**Band gap of MgTe (wurtzite) as a function of thickness of a film with (10-10) faces**

The target is a band gap of 3.264 eV for MgTe (wurtzite), within 0.009 eV. To find the thickness of a film with (10-10) faces that gives it, runs with HSE06@PBE in GPAW were made. Geometries come from an earlier relaxation with PBEsol. Only the following settings are available for the runs: 4, 7.9, 11.9 and 15.8 Å.

The search begins at 11.9 Å, which gives 3.289 eV. With the value above the target and only one run so far, a second run at 7.9 Å is needed. It yields 3.308 eV.

As the last step led away from the target, 15.8 Å is tried next, giving 3.267 eV. That is close enough to 3.264 eV, so the search stops after three runs.